Selection of a crystal by elastic constant C11 from crystals of two elements

Among 9 crystals of two elements, we search for one with an elastic constant C11 of 148.29 GPa, within 10.00 GPa. Candidates are calculated one at a time with PBEsol in the unnamed plane-wave code. Each candidate's mean nearest-neighbour distance, as obtained in earlier calculations, is given in the table.

```
candidate	structure	mean nearest-neighbour distance (Å)
LiMg	CsCl type	2.9572
NiSe	P4_2/mmc	2.2946
YIn3	Cu3Au type	3.2283
NiO	P4_2/mmc	1.8619
Ga2Pt	antifluorite	2.5625
BaMg4	I4/mmm	3.1654
NbP	I4_1md	2.5188
Ta3Mo	P4/mmm	2.8041
ZrCo2	cubic Laves	2.5434
```

The choice is guided by earlier results for crystals of two elements: where the mean nearest-neighbour distance is larger, the elastic constant C11 is mostly lower.

First, ZrCo2 is calculated: 315.83 GPa.

To lower the result, BaMg4 is chosen for its larger mean nearest-neighbour distance of 3.1654 Å. It gives 21.20 GPa.

By a straight line through the two latest results, the target lies near a mean nearest-neighbour distance of 2.8971 Å. LiMg, at 2.9572 Å, is nearest and gives 36.51 GPa.

This is too low, so a crystal with a smaller mean nearest-neighbour distance is next: Ga2Pt, at 2.5625 Å. It gives 150.34 GPa.

This is within tolerance of the target, 148.29 GPa, so this crystal is the one sought. The search took four runs.